The task is to identify which of 14 sheets that contain indium has an ionisation energy of 6.116 eV, within 0.100 eV. The ionisation energy is calculated for one candidate at a time with PBEsol in GPAW. The candidates and their mean nearest-neighbour distance, as obtained in earlier calculations, are listed in the table below.

```
candidate,mean nearest-neighbour distance (Å)
Ga2InSe2S,2.4368
GaIn3Se3S,2.5241
GaIn5Te3Se3,2.6312
InGeBiSe4,2.7104
GaInCl6,2.3986
ScInSb4Se8Br2,2.6638
GaIn5Te6,2.7253
InSb2Se4Br,2.6878
Ga2In4TeSe5,2.5804
Ga3In3Te2Se4,2.5435
In2Sb2Te3S3,2.6979
In3Te2S,2.6262
In12TeSe10S,2.6255
InCl3,2.5257
```

Within sheets that contain indium, earlier results show a lower ionisation energy for most of those with a larger mean nearest-neighbour distance. This serves as a guide in choosing among the candidates. Starting with Ga2In4TeSe5, the calculation yields an ionisation energy of 5.482 eV. With the result too low, a candidate with a smaller mean nearest-neighbour distance is selected, namely GaIn3Se3S at 2.5241 Å. It yields 6.065 eV. The target is met by GaIn3Se3S, at 6.065 eV. In total, two runs were required.